**Setting the mean nearest-neighbour distance of OsMo3 (Pm-3n) by adjusting the biaxial strain in the (001) plane**

Which biaxial strain in the (001) plane brings the mean nearest-neighbour distance of OsMo3 (Pm-3n) to 2.5545 Å, within 0.0020 Å? PBEsol calculations in the unnamed code give the answer. Calculations can be done at -2.4, -1.2, 0, +1.2 and +2.4 % and at no other settings.

At 0 %, the first run gives 2.5438 Å. Stretching a crystal usually moves its atoms apart. With the current value too low, the next setting is +2.4 %, which yields 2.5545 Å. That is close enough to the target of 2.5545 Å, and the search stops after two runs.